Among 8 crystals of four elements, we look for a minimum direct gap of 0.7 eV, within 0.1 eV. Calculations with PBE+D3(BJ) in Quantum ESPRESSO 7.5 test the candidates one after another. Before these calculations, the crystal structures had been relaxed with another method, LDA.

The table lists the known mean atomic mass of each candidate:

| candidate | mean atomic mass (u) |
|---|---|
| LiLa4AgO8 (Cmmm) | 57 |
| GaIn2AsP2 (Imm2) | 73 |
| LiLa4AuO8 (Cmmm) | 63 |
| LiLa4CuO8 (Cmmm) | 54 |
| Ga2In4As3P3 (Cm) | 76 |
| AlIn2As2P (Cm) | 73 |
| AlIn3As3P (R3m) | 78 |
| In2BAsP2 (Imm2) | 63 |

Earlier results for crystals of four elements show a trend. Those with a higher mean atomic mass mostly have a smaller minimum direct gap. This guides the choice.

Candidate one is Ga2In4As3P3. Its calculated minimum direct gap is 0.4 eV. Too low. We move to a lower mean atomic mass and pick GaIn2AsP2 (73 u). The result is 0.7 eV. Close enough. This is the crystal with a result near 0.7 eV, and no more candidates are needed.